To find which of 10 crystals of space group I-4m2 had a maximum zone-centre phonon frequency without LO shift of 385.07 cm⁻¹ (tolerance 10.00 cm⁻¹), I calculated the maximum zone-centre phonon frequency without LO shift candidate by candidate using CP2K 2026.2 with rev-vdW-DF2.

For each candidate, the mean nearest-neighbour distance from earlier calculations is shown in the table.

| candidate | mean nearest-neighbour distance (Å) |
|---|---|
| ZrHfSe4 | 2.658 |
| SiGe2 | 2.443 |
| Al3AsP2 | 2.401 |
| Si3Ge5Pb2 | 2.528 |
| AlIn2Sb3 | 2.793 |
| CdHg4S5 | 2.584 |
| AlIn2As3 | 2.585 |
| In2BP3 | 2.331 |
| ZrHfS4 | 2.523 |
| ZrHfO4 | 2.067 |

I relied on a trend seen in earlier results for crystals of space group I-4m2: a larger mean nearest-neighbour distance mostly came with a lower maximum zone-centre phonon frequency without LO shift.

I started with CdHg4S5, which gave 263.59 cm⁻¹. The result was below the target, so the next candidate needed a smaller mean nearest-neighbour distance. I chose Al3AsP2 (2.401 Å), which gave 432.31 cm⁻¹. From a linear estimate based on the last two results, the target corresponded to a mean nearest-neighbour distance of roughly 2.452 Å. The closest remaining candidate was SiGe2, at 2.443 Å, which gave 389.47 cm⁻¹. Since that was close enough to 385.07 cm⁻¹, this crystal was the one sought.